The aim is to find, among 10 crystals of space group Pm that contain arsenic, a crystal whose estimated Vickers hardness is 4.4 GPa to within 0.1 GPa. Candidates were calculated one after another using PET-OMat-S in UPET.

Earlier calculations provide the bulk modulus for every candidate, as given in the following table.

```
candidate      bulk modulus (GPa)
GaIn3Sb2AsP                    46
Ga4SbAs2P                      57
Al6As5P                        70
In4SbAs2P                      46
Al8SbAs7                       66
Al2In2SbAs3                    52
AlGa5Sb3As2P                   53
Al4AsP2N                       86
Al2GaInSb3As                   48
Al4Ga2Sb3AsP2                  57
```

Among crystals of space group Pm that contain arsenic, a higher bulk modulus has in earlier results mostly gone together with a higher estimated Vickers hardness, and the search makes use of this. For In4SbAs2P, the first candidate, the calculated estimated Vickers hardness is 3.6 GPa. As the result falls short of the target, the search moves to a higher bulk modulus. The next candidate, Ga4SbAs2P (57 GPa), yields 5.6 GPa. The value lies above the target. Al2GaInSb3As, whose bulk modulus is lower at 48 GPa, is therefore calculated next and gives 4.0 GPa. Linear estimate from the last two points: target at a bulk modulus of about 50 GPa. Closest remaining candidate: Al2In2SbAs3, at 52 GPa. Result: 4.4 GPa. The result falls within the tolerance, so this crystal is the one that was looked for, and the search ends after four runs.